To find the pressure giving VCoB2 (I-4m2) a lattice parameter a of 2.9427 Å (tolerance 0.0010 Å), a series of r2SCAN calculations was run in the unnamed plane-wave code. Runs are limited to 0, 2.5, 5 and 7.5 GPa.

Run 1 at 5 GPa gives 2.9503 Å. Given that the present value is too high and that pressure usually shortens the lattice parameters, the appropriate next setting is 7.5 GPa. It gives 2.9422 Å.

This meets the target of 2.9427 Å within the tolerance, and the search stops here. By interpolation between the calculated points, exactly 2.9427 Å corresponds to roughly 7.35 GPa.